The biaxial strain in its plane is adjusted until the minimum direct gap of PbI2 (single layer) lies within 0.01 eV of 2.77 eV. Each run uses PBEsol as implemented in VASP. Runs could be carried out at -1, 0, +1 and +2 % and at no other setting.

The initial setting is 0 %. It gives 2.82 eV. This value is too high. A single run does not show which way to go, so a second run is made at −1 %. It gives 2.85 eV. A straight line through the last two runs reaches the target at about +1.7 %. The nearest available setting is +2 %, which gives 2.77 eV. The search is complete after three runs. At +2 %, the value is 2.77 eV.